# Biaxial strain in the (100) plane as a control parameter for the mean nearest-neighbour distance of Zr5HfC6 (C2/m)

Calculations at the r2SCAN level with VASP were used to find the biaxial strain in the (100) plane for which the mean nearest-neighbour distance of Zr5HfC6 (C2/m) equals 2.3601 Å to within 0.0010 Å. Runs can be performed only at the settings 0, +0.75, +1.5 and +2.25 %, and no intermediate values are accessible.

A value of 2.3684 Å resulted from the initial run at +2.25 %.

The value obtained so far was too high. Since stretching a crystal usually moves its atoms apart, the search moved to +1.5 %, which gave 2.3600 Å. Agreement within the tolerance was thereby reached after two runs, and the search was ended.